At what biaxial strain in the (001) plane does Mg3BN3 (P4/mmm) have a minimum direct gap of 0.72 eV, within 0.01 eV? rVV10 runs in VASP are used to find out. The available settings are -3, -2, -1 and 0 %, and nothing in between can be run.

A first calculation at 0 % returns 0.45 eV. Run one took an extreme setting and fell short. Settings on one side are all that is left. Trying -1 % gives 0.54 eV. Drawing a straight line through the last two results puts the target at about -3.0 %. The run at -3 %, the nearest setting, gives 0.72 eV. Close enough to 0.72 eV. The search stops after three runs.